The question addressed here is which biaxial strain in the (0001) plane brings the minimum direct gap of Sc2GaInO6 (R3) to 3.166 eV, to within 0.008 eV, and it is answered by a series of PBEsol calculations with VASP 6.6.1. Runs are available at 0, +0.5, +1 and +1.5 % and at no other setting.

The first run, at 0 %, gives 3.250 eV. With the first run placed at the outermost setting and its result above the target, every remaining candidate lies on one side. The next step is +1 %, and it gives 3.183 eV. Moving on in the same direction, as the last step did not go far enough, we calculate at +1.5 % and obtain 3.144 eV. No available setting meets the tolerance. The target of 3.166 eV lies between the results for the neighbouring settings +1 % and +1.5 %, but neither comes close enough. The closer of the two is +1 %, with 3.183 eV, and a straight line between the two results reaches the target at about +1.22 %.